To find the strain along [010] under uniaxial stress that brings the mean nearest-neighbour distance of Mg5Zn2O7 (C2/m) to 2.0937 Å (within 0.0010 Å), I ran a series of PBEsol calculations with the unnamed code. The choice is limited to 0, +1.5, +3 and +4.5 %, so any answer has to be one of those.

I started at +4.5 %, which gives 2.0799 Å. Too low on the first try, and that try was already at one end of the range. So the remaining candidates all lie on one side, and the next run uses +1.5 %, giving 2.0941 Å. The result is within the tolerance around the target, which ends the search after two runs. An interpolation between the runs puts exactly 2.0937 Å near +1.58 %.